Target for Zn3P2 (P4_2/nmc): a volume per atom of 19.018 Å³, within 0.030 Å³. I vary the biaxial strain in the (001) plane and calculate each setting with PBE in VASP 6.6.1. The settings available to me are -1.6, -0.8, 0, +0.8 and +1.6 %, and no others.

The first setting I try is 0 %. Result: 18.886 Å³. Stretching a crystal usually gives it more volume. With the current value too low, that points me to +1.6 %, and the run there gives 19.170 Å³. Taking the last two points as a straight line puts the target at roughly +0.74 %, so I go to +0.8 %, the nearest setting. It gives 19.017 Å³. That is within the tolerance, so I stop here after three runs.

Below is each run from the steps above, kept in the order I carried them out.

| strain (%) | volume per atom (Å³) |
|---|---|
| 0 | 18.886 |
| 1.6 | 19.170 |
| 0.8 | 19.017 |